The question for Si3GeO8 (Cmmm) is at which biaxial strain in the (001) plane its band gap reaches 3.774 eV, within 0.010 eV. I am answering it with PBEsol calculations in the unnamed plane-wave code. My runs are restricted to -0.8, 0, +0.8 and +1.6 %.

At 0 % I get 3.865 eV. That is too high, but from one run I cannot yet say which way the setting should change. A second run at +0.8 % gives 3.773 eV. Since this is within the tolerance, no further runs were needed. To reach exactly 3.774 eV, the interpolated setting would be about +0.791 %.